## Finding a target Fermi velocity among crystals of the WC type

Among 9 crystals of the WC type, I searched for one with a Fermi velocity within 0.300 ×10⁵ m/s of 6.401 ×10⁵ m/s, calculating the candidates one at a time with TPSS in VASP 6.6.1. The known mean atomic mass of the candidates is as follows.

| candidate | mean atomic mass (u) |
|---|---|
| CrN | 33 |
| MoN | 55 |
| InN | 64 |
| PbBi | 208 |
| PbAs | 141 |
| PbSb | 164 |
| TiN | 31 |
| InP | 73 |
| AlAg | 67 |

For crystals of the WC type, earlier results indicate that a higher mean atomic mass mostly goes with a higher Fermi velocity, and I chose the candidates with this in mind.

A first run for CrN gives 3.303 ×10⁵ m/s. Too low, so I looked for a higher mean atomic mass and took InP (73 u). The result is 8.350 ×10⁵ m/s. A straight line through the last two results puts the target at a mean atomic mass of about 58 u. Of the remaining candidates, MoN comes nearest, at 55 u. It gives 6.261 ×10⁵ m/s. I stopped at MoN, which gives 6.261 ×10⁵ m/s and so meets the target.